Finding the strain along the line at right angles to a shortest lattice vector under uniaxial stress that gives ZrHfS4 (single layer) a target band gap

For ZrHfS4 (single layer), we search for the strain along the line at right angles to a shortest lattice vector under uniaxial stress that gives a band gap of 2.892 eV within 0.004 eV, using PBE0@PBE in GPAW 26.7.0. We take the crystal structures from relaxations carried out with PBE. A run is possible at 0, +1, +2 and +3 %, and at no setting in between or beyond.

A first run at 0 % returns 2.824 eV. The search opens at the extreme setting, and the result falls short of the target. Settings on one side are all that is left, and the next run, at +2 %, yields 2.893 eV. The result is close enough to the target, and no further run is needed. Interpolating the results, we estimate that exactly 2.892 eV occurs at about +1.97 %.